Which of 10 crystals that contain aluminium has a density of 7.397 g/cm³, within 0.100 g/cm³? To find out, we calculate the density with PBEsol in VASP for one candidate after another. The table below gives the mean atomic mass of every candidate, which is known beforehand.

| candidate | structure | mean atomic mass (u) |
|---|---|---|
| ZnAlIn | P4mm | 69.1 |
| Al3Pt | P-6m2 | 69.0 |
| Al5BO | C2 | 23.1 |
| TiMnAl2O6 | R3 | 25.3 |
| GaAlAs2 | P-4m2 | 61.6 |
| AlB4P5 | R3m | 22.5 |
| Ti2AlBiO6 | P4/mmm | 42.8 |
| Al2Ge3 | Fmmm | 54.4 |
| Y2Sc6AlInN10 | Pm | 36.5 |
| AlAgHg2S4 | I-42m | 83.0 |

We rely on a trend seen in earlier results for crystals that contain aluminium. Those with a higher mean atomic mass mostly have a higher density.

First we calculate Y2Sc6AlInN10, which gives 5.194 g/cm³. Since the value falls short of the target, Al3Pt was taken next because of its higher mean atomic mass of 69.0 u. The result is 7.332 g/cm³. This crystal is the one the search was for. It took two runs to find it.